To find which of 10 crystals that contain scandium has a minimum direct gap of 1.21 eV within 0.10 eV, calculations with r2SCAN in VASP 6.6.1 were carried out candidate by candidate. The candidates are listed below together with their mean nearest-neighbour distance, as determined in earlier calculations.

```
candidate,structure,mean nearest-neighbour distance (Å)
YSc4N5,R-3m,2.286
LaLuSc2O6,I-42m,2.125
ScCuF4,R-3m,2.128
YScAl2O6,P2_1/c,1.836
Sc2Al3InN6,P-3m1,2.123
Sc2Sn2O7,C2/m,1.972
Sc2O3,Ia-3,2.092
ScAl3B2N6,Cm,1.673
ScAlCdTe4,I-4,2.690
Lu2ScInN4,I-4m2,2.304
```

Earlier results for crystals that contain scandium show that those with a larger mean nearest-neighbour distance mostly have a smaller minimum direct gap. This relation was used to guide the choice of candidates.

For YScAl2O6, the first candidate, the calculation gave 3.89 eV. Too high a result led to the choice of a crystal with a larger mean nearest-neighbour distance, namely YSc4N5 (2.286 Å), which yielded 1.18 eV. With this, the sought crystal was found after two runs in total.